# Finding a crystal with a target Young's modulus among elemental crystals

Our target is a Young's modulus of 93 GPa, with a tolerance of 4 GPa, somewhere among 11 elemental crystals. We calculate the candidates one by one with r2SCAN+D3(BJ) in VASP.

Earlier calculations have already provided the volume per atom of these candidates. They are listed here.

```
candidate,volume per atom (Å³)
Te (P3_121),34.2
Al (hcp),15.7
K (bcc),74.1
Be (hcp),7.7
Al (P6_3/mmc),15.6
As (R-3m),21.6
Se (R-3),27.3
Au (fcc),17.3
Al (fcc),15.6
Ag (fcc),16.9
Se (P3_121),27.0
```

Earlier results for elemental crystals show that those with a larger volume per atom mostly have a lower Young's modulus. This guides which candidate to try next.

The first candidate is Al (P6_3/mmc), and its Young's modulus comes out as 112 GPa. The result is above the target. We move to a crystal with a larger volume per atom, Au at 17.3 Å³, and obtain 63 GPa. The result is below the target. We move to a crystal with a smaller volume per atom, Al (hcp) at 15.7 Å³, and obtain 90 GPa. That is close enough: Al (hcp) gives 90 GPa. The search took three runs.